### Locating a crystal with a specified defect formation energy among nickel vacancies in crystals that contain platinum

Which of the 10 nickel vacancies in crystals that contain platinum has a defect formation energy of 0.58 eV, to within 0.04 eV? The defect formation energy is calculated for one candidate at a time with PBE in the unnamed code. The candidates and their maximum shift of a host atom, as found in earlier calculations, are as follows.

| candidate | crystal structure | defect | max. shift of a host atom (Å) |
|---|---|---|---|
| Fe3CoNi3Pt5 | P2/m | Ni vacancy (next to 1 Co, 4 Fe and 7 Pt), cell of 23 atoms | 0.04 |
| Ni3PtSi4 | Pmc2_1 | Ni vacancy (site 1 of 3), cell of 31 atoms | 0.26 |
| Ni5Pt3Si8 | Cm | Ni vacancy (site 4 of 4), cell of 31 atoms | 0.23 |
| NiPtSi | P3m1 | Ni vacancy (13-fold site), cell of 23 atoms | 0.06 |
| FeNiPt | Cm | Ni vacancy (next to 3 Fe, 3 Ni and 6 Pt), cell of 35 atoms | 0.07 |
| Co2Ni3PtSi6 | Pm | Ni vacancy (site 2 of 3), cell of 23 atoms | 0.06 |
| NiPt3 | Cu3Au type | Ni vacancy, cell of 31 atoms | 0.02 |
| NiPtSi2 | Pmn2_1 | Ni vacancy, cell of 31 atoms | 0.13 |
| Ni3Pt | Cu3Au type | Ni vacancy, cell of 31 atoms | 0.04 |
| Ni3Pt5Si6Ge2 | Pm | Ni vacancy (site 2 of 3), cell of 31 atoms | 0.30 |

The search draws on a trend seen in earlier results for nickel vacancies in crystals that contain platinum, where a larger maximum shift of a host atom mostly comes with a higher defect formation energy.

The search starts with the Ni vacancy in Ni3PtSi4. Its defect formation energy comes out at 2.00 eV.

As the value exceeds the target, a crystal with a smaller maximum shift of a host atom is chosen next. This is the Ni vacancy in NiPt3, at 0.02 Å, and the result is 0.61 eV.

This is the crystal the search was looking for, so it ends here.